The task is to find the share of O replaced by S at which ZnO (zinc blende) has a volume per atom of 12.200 Å³, to within 0.400 Å³. The calculations use SevenNet-0 in SevenNet 0.13.0. The data set covers the settings 0, 25, 50, 75 and 100 % and no others.

The search starts at 50 %, and the value there is 15.918 Å³. That lies too high. To learn which way the value moves, a second run is made at 75 %. It gives 18.003 Å³.

From the last two runs, a linear estimate places the target at roughly 5 %. The next run is at 0 %, the closest available setting, and yields 12.416 Å³. This meets the target within the tolerance, and the search stops after three runs.